Calculations with r2SCAN in GPAW are used to find, among 8 crystals that contain chlorine, one with an effective hole mass of 1.06 mₑ within 0.07 mₑ. Each calculation treats a single candidate. The geometries on which these values rest were obtained by relaxation with PBE.

Values of the band gap are available for every candidate from prior calculations. They are given in the table.

```
candidate	band gap (eV)
Sr2Bi2BrClO4 (Amm2)	3.72
ScBe2N2Cl (P-6m2)	0.60
CsRbMg2Cl6 (P-6m2)	5.78
CsKAgSbCl6 (F-43m)	1.65
CsRbPtCl6 (F-43m)	2.27
Na3VAs2Cl2 (Fmm2)	0.72
Na3VP2Cl2 (Fmm2)	0.83
CsMgCl3 (P6_3/mmc)	5.89
```

The selection relies on a trend found earlier for crystals that contain chlorine: a larger band gap mostly accompanies a larger effective hole mass.

For CsRbMg2Cl6, the first candidate, the calculation gives 2.13 mₑ. This is too high, so a crystal with a smaller band gap is taken next: CsRbPtCl6, with a band gap of 2.27 eV. It gives 3.48 mₑ. Contrary to expectation, the calculation for CsRbPtCl6 moves the result away from the target. The band gap is therefore not decisive by itself. The search is continued. Since the value is too high, the search moves to a smaller band gap and takes ScBe2N2Cl (0.60 eV), which yields 0.91 mₑ. Joining the two most recent results by a straight line indicates a band gap of about 0.70 eV. Among those left, Na3VAs2Cl2 (0.72 eV) lies nearest and gives 1.03 mₑ. The target is met by Na3VAs2Cl2, whose result is 1.03 mₑ. In all, four runs were required.